**Screening crystals that contain lithium for a target band gap**

This search aims to find which of 13 crystals that contain lithium reaches a band gap of 2.78 eV, to within 0.20 eV. The calculations use PBEsol in VASP, one crystal after another.

The table below gathers the mean nearest-neighbour distance of each candidate, taken from earlier calculations.

```
candidate	structure	mean nearest-neighbour distance (Å)
Li2Sn2O5	Ccc2	1.9365
LiAlGeO4	I-4	1.8022
K3Li3AsP	R3m	2.7718
NaLiCrO4	Cmcm	1.7955
RbLiS	P6_3/mmc	2.7540
NaLi2Ga2	I4/mmm	2.6368
Li4SeS3	P3m1	2.4018
Li4SeS	R-3m	2.4776
Li2MgCd	P6_3/mmc	2.7461
Li2H4BrClO2	P2_1/m	1.4416
Li2ZrO3	C2/c	2.0770
Li4H8BrCl3O4	Pm	1.4317
Li5LaSi4	P4/m	2.5947
```

Among crystals that contain lithium, the mean nearest-neighbour distance and the band gap tend to move in opposite directions in earlier results, so a larger mean nearest-neighbour distance points to a smaller band gap. This helps decide where to look. The first candidate is Li2MgCd, and its band gap comes out at 0.00 eV. The result falls short, which calls for a crystal with a smaller mean nearest-neighbour distance. The choice falls on Li2Sn2O5, at 1.9365 Å, and the calculation gives 1.88 eV. A straight line through the last two results puts the target at a mean nearest-neighbour distance of about 1.5489 Å. Of the crystals left, Li2H4BrClO2 comes closest with 1.4416 Å, and it gives 4.99 eV. Joining the last two results with a straight line points to a mean nearest-neighbour distance of about 1.7933 Å. Among those still untried, NaLiCrO4 (1.7955 Å) is nearest, and its result is 2.60 eV. The result sits close enough to the target to settle the matter, and the search ends with this crystal after four runs.